The question here is which strain along [111] under uniaxial stress brings the volume per atom of Ni3Ge (Cu3Au type) to 10.91 Å³, with a tolerance of 0.01 Å³. The runs were done with r2SCAN+rVV10 in the unnamed code. We can run the calculations at -0.8, 0, +0.8 and +1.6 %, and at no other settings.

We start at −0.8 % and obtain 10.87 Å³.

Our value is too low. It is known that stretching a crystal usually gives it more volume. Following that, we try +0.8 % and obtain 10.95 Å³.

A straight line through the two latest results hits the target at about 0.00 %. The closest setting is 0 %, with a result of 10.91 Å³.

This meets the target of 10.91 Å³ within the tolerance, so no further runs are needed. In total the search took three runs.

The runs described above are listed here in the sequence in which they were done.

\begin{tabular}{lr}
\hline
strain (\%) & volume per atom (Å³) \\
\hline
-0.8 & 10.87 \\
0.8 & 10.95 \\
0 & 10.91 \\
\hline
\end{tabular}